Screening crystals of space group Pmn2_1 that contain arsenic by minimum optical phonon frequency

To find which of 9 crystals of space group Pmn2_1 that contain arsenic comes within 3.00 cm⁻¹ of a minimum optical phonon frequency of 94.69 cm⁻¹, I ran PET-OMat-S in UPET for one candidate at a time.

The bulk modulus for each candidate, from earlier calculations:

| candidate | bulk modulus (GPa) |
|---|---|
| Cr2AsP | 106.15 |
| In2SbAs | 42.23 |
| CrFeBAs | 154.53 |
| GaCoCuAs | 113.96 |
| InBAsP | 81.94 |
| Ga2SbAs | 50.93 |
| FeMoAs2 | 135.01 |
| RuSbAs | 127.06 |
| Al2SbAs | 56.95 |

For crystals of space group Pmn2_1 that contain arsenic, earlier results show a higher minimum optical phonon frequency mostly in those with a higher bulk modulus. The search follows this.

I started with CrFeBAs. Its minimum optical phonon frequency comes out as 120.42 cm⁻¹. Since the value is too high, the next choice is RuSbAs, whose bulk modulus is lower at 127.06 GPa. The result is 94.99 cm⁻¹. So the answer is RuSbAs: its value of 94.99 cm⁻¹ is close enough to 94.69 cm⁻¹.